We look for the share of S replaced by Se that brings the volume per atom of MgS (rock salt) to 19.47 Å³, within 0.10 Å³, calculating each setting with LDA in CP2K 2026.2. The settings available for the runs are 0, 50, 75 and 100 %, and no others.

The first run, at 100 %, gives 20.16 Å³. The value from the first run, made at the extreme setting, is too high. With only one direction left, we take 50 % next. The result is 18.73 Å³. A linear estimate based on the last two runs gives 76 %. Next is 75 %, the closest available setting, with a result of 19.45 Å³. That result is close enough to the target of 19.47 Å³, and we stop after three runs.